At which biaxial strain in the (0001) plane does the minimum direct gap of YOF (R-3m) reach 4.853 eV, within 0.010 eV? We answer this with PBEsol calculations in GPAW 26.7.0. The calculations can be run at -2.4, -1.2, 0, +1.2 and +2.4 % and at no other settings.

Starting at 0 %, the result is 4.979 eV.

The value is too high. With a single point the direction is unclear, so we try -1.2 %, which gives 5.057 eV.

A straight line through the last two runs reaches the target at about +1.9 %. The nearest available setting is +2.4 %, which gives 4.857 eV.

This is within the tolerance, so the search ends.